Goal: among 8 crystals of three elements, find one with an effective electron mass of 0.365 mₑ within 0.020 mₑ. The effective electron mass is computed with r2SCAN+D3(BJ)-ATM in the unnamed code for one candidate after another. The crystal structures were relaxed beforehand with PBE+D3(BJ).

For each candidate, the minimum direct gap is known from earlier calculations:

| candidate | structure | minimum direct gap (eV) |
|---|---|---|
| Nb2Mo2O11 | R-3m | 2.592 |
| Ga8Se5S3 | P3m1 | 1.321 |
| CaAsTe3 | R-3 | 1.104 |
| Ta2Mo2O11 | R-3m | 3.057 |
| Sb4Te3S3 | Cm | 0.645 |
| Sn3Se2S4 | P-1 | 1.379 |
| V2Mo2O11 | R-3m | 0.934 |
| ZnSnF6 | Pm | 2.575 |

I picked the candidate using earlier results for crystals of three elements, where the effective electron mass is mostly larger when the minimum direct gap is larger. I began with Ta2Mo2O11. Its effective electron mass comes out as 0.738 mₑ. Since the result is above the target, I picked a crystal with a smaller minimum direct gap: Sn3Se2S4, at 1.379 eV. It gives 0.360 mₑ. That matches the target of 0.365 mₑ, and the search ends after two runs.